Goal: a bulk modulus of 242.67 GPa, within 8.00 GPa, among 14 crystals of three elements. Candidates are calculated singly with SevenNet-l3i5 in SevenNet 0.13.0.

From earlier calculations, the candidates have the following volumes per atom:

\begin{tabular}{lrr}
\hline
candidate & structure & volume per atom (Å³) \\
\hline
Ga5AsP4 & R3m & 21.4 \\
MnCoS & P-43m & 13.0 \\
HfNbO4 & P2\_1/c & 12.6 \\
Zr3SiC4 & P-43m & 15.3 \\
TaWC & R3m & 13.5 \\
TiNbO4 & Pmn2\_1 & 11.5 \\
Cr5Te3S5 & Cm & 19.7 \\
CoCu4Ag & Pm & 12.8 \\
Ga3In2As5 & C2 & 26.0 \\
NiPt3As8 & R-3 & 18.1 \\
NiIrGe & P4/nmm & 13.5 \\
AlIn3O6 & Cm & 12.8 \\
Fe3OsB8 & Amm2 & 8.1 \\
ScInO3 & P3m1 & 12.2 \\
\hline
\end{tabular}

Guide for the search: in earlier results for crystals of three elements, a larger volume per atom mostly came with a lower bulk modulus.

Starting with Cr5Te3S5, the bulk modulus comes out as 51.46 GPa.

The value falls short of the target. A crystal with a smaller volume per atom is next, TiNbO4 with 11.5 Å³, and it gives 205.03 GPa.

Joining the last two results by a straight line gives a volume per atom of about 9.5 Å³. Among those left, Fe3OsB8, at 8.1 Å³, is nearest. Its result is 243.80 GPa.

The match is within the tolerance, so the search over crystals is complete.